The aim was to find the biaxial strain in the (010) plane at which the strain normal to the plane of Mg2Zn2CdTe5 (Imm2) reached 0.61 %, within 0.10 %. This was determined by calculations with PET-MAD-S 1.6+D3(BJ) in UPET 0.3.1. Only the settings -1.5, -0.75, +0.75 and +1.5 % were accessible to the calculations.

A first calculation was carried out at +0.75 % and gave -0.59 %. The current value was too low, and because a crystal that is stretched in a plane usually gets thinner across it, the search turned to the side this implied. At -0.75 % the result was 0.60 %. As this was within the tolerance, the search stopped at that point.